This section searches for the isotropic strain that brings the pressure of BaTiO3 (cubic perovskite) to 16.75 GPa, within 0.90 GPa. All runs use LDA in the unnamed plane-wave code. Only the settings -3, -2.4, -1.8, -1.2 and -0.6 % are open to us for calculations.

At -1.8 %, our first run yields 12.03 GPa. So far the result is too low. We know that compressing the lattice raises the pressure. This points to -2.4 %, which yields 16.76 GPa. This meets the target of 16.75 GPa within the tolerance, and the search finishes after two runs.